An ionisation energy of 5.636 eV, within 0.100 eV, is sought among 13 films with (100) faces, calculating the candidates one by one with PBEsol in the unnamed plane-wave code.

Earlier calculations give the mean nearest-neighbour distance of each candidate, as listed in the table below.

```
candidate	crystal structure	film	mean nearest-neighbour distance (Å)
MgZnHgTe3(100)	Imm2	4.5 Å	2.6551
Zn3CdO4(100)	–	11 Å, Cd at the surface	1.9454
CsRbO2(100)	Imm2	8.4 Å	2.1171
BaSrCa2Sb2O(100)	I4mm	9.6 Å	2.7165
AlGaAg2As2I2(100)	C2	9.2 Å	2.4954
CdSn4Se5(100)	I4/m	18.6 Å	2.7863
KLaTi2O6(100)	I-42m	10.9 Å	1.9892
Ba2MgAs2(100)	Cmc2_1	9.1 Å	2.8344
SrZnO2(100)	Pnma	5.8 Å	2.0006
Sr2GaSbO6(100)	I4/m	5.5 Å	1.9937
Sc2O3(100)	C2/m	16.9 Å	2.0309
BaZn2P2(100)	I4/mmm	7.9 Å	2.5174
TeO2(100)	P4_12_12	7.3 Å	1.8937
```

Among films with (100) faces, a larger mean nearest-neighbour distance has mostly come with a lower ionisation energy in earlier results, which guides the selection.

The first candidate is SrZnO2(100), with an ionisation energy of 5.127 eV. The result is too low, which points to a smaller mean nearest-neighbour distance. The next candidate is therefore TeO2(100), with a mean nearest-neighbour distance of 1.8937 Å, and it gives 5.788 eV. A straight line through the last two results puts the target at a mean nearest-neighbour distance of about 1.9183 Å. Of the crystals left, Zn3CdO4(100) comes nearest, at 1.9454 Å, and gives 5.591 eV. The result meets the target of 5.636 eV within the tolerance, so this is the crystal sought.